Sr2Ca2As2O (Cmm2): finding the biaxial strain in the (100) plane for a given density

Which biaxial strain in the (100) plane gives Sr2Ca2As2O (Cmm2) a density of 4.143 g/cm³, within 0.010 g/cm³? Runs with PET-OMAD-S in UPET settle this. Calculations can only be run at the following settings: -2, -1, 0, +1 and +2 %.

A first calculation at 0 % yields 4.090 g/cm³.

So far the result is too low, and stretching a crystal usually lowers its density. This points to -1 %, where we obtain 4.150 g/cm³.

This is within the tolerance of the target, so the search ends here.

Interpolation between the runs puts the exact value of 4.143 g/cm³ at about -0.88 %.